# Effect of biaxial strain in the (100) plane on the mean nearest-neighbour distance of PbClF (P4/nmm)

Target: a mean nearest-neighbour distance of 2.6898 Å for PbClF (P4/nmm), within 0.0020 Å. Setting varied: biaxial strain in the (100) plane. Method: PET-OMAD-S in UPET. The data set covers -3, -2, -1 and 0 % and no other settings.

We start at -2 %. This gives 2.6767 Å.

Because stretching a crystal usually moves its atoms apart, a value that is too low calls for a move to -1 %. The run with -1 % gives 2.6897 Å.

The target is met within the tolerance. The search ends after two runs.